## AlP (zinc blende): share of P replaced by As required for a given maximum zone-centre vibration frequency

The share of P replaced by As is sought at which AlP (zinc blende) has a maximum zone-centre vibration frequency of 432.84 cm⁻¹ (tolerance 2.00 cm⁻¹). Runs are done with PET-MAD-S 1.6 in UPET. The available settings are limited to 0, 25, 50, 75 and 100 %, and no runs are possible in between.

At 75 %, the first calculation yields 394.43 cm⁻¹. This is too low, and the direction is not yet known. A second run at 25 % gives 421.33 cm⁻¹. The last two runs, joined by a straight line, point to roughly 4 %. Run at 0 %: 433.59 cm⁻¹. The search ends here, since the result is close enough to the target. Total: three runs.